At what share of Bi replaced by Sb does the band gap of Bi2TeSe2 (single layer) come to 0.796 eV? A result within 0.010 eV is accepted, and each run is made with PBE in GPAW. It is assumed that runs are possible at 0, 33.3, 50, 83.3 and 100 % and at no other settings.

The first run, at 33.3 %, gives 0.884 eV. As the result lies too high and one run gives no direction, a second calculation is carried out at 50 %. It yields 0.856 eV.

Drawing a straight line through the two most recent results places the target at about 86 %. The calculation is carried out at 83.3 %, the setting closest to this, giving 0.796 eV. The required value, 0.796 eV, is reproduced within the tolerance, and the search is concluded.